# Which of the sheets that contain oxygen has the ionisation energy we need

Here is the search for an ionisation energy of 8.7 eV, within 0.1 eV, among 9 sheets that contain oxygen. The ionisation energy was calculated for one candidate at a time, with HSE06@PBE in GPAW. The structures had already been relaxed with r2SCAN+rVV10 before any of these calculations.

Earlier calculations already give us the band gap for every candidate, listed here:

| candidate | form | band gap (eV) |
|---|---|---|
| Hg2MoO4 | single layer | 3.529 |
| B2O3 | 2 layers | 7.119 |
| MgH2O2 | 2 layers | 5.022 |
| GeO | 3 layers | 1.984 |
| CdH2O2 | single layer | 3.894 |
| HfSnO3 | 2 layers | 3.327 |
| SnPHO3 | 2 layers | 4.610 |
| NbSn2BiO6 | single layer | 3.931 |
| SnPbO2 | 2 layers | 1.973 |

Earlier results for sheets that contain oxygen show that those with a larger band gap mostly have a higher ionisation energy, and I used that to guide the choice.

1. SnPbO2 was calculated first and gave an ionisation energy of 4.7 eV.
2. With the result too low, I turned to B2O3, which has a larger band gap (7.119 eV), and obtained 8.7 eV.

This crystal fits the target, so no further candidates needed checking.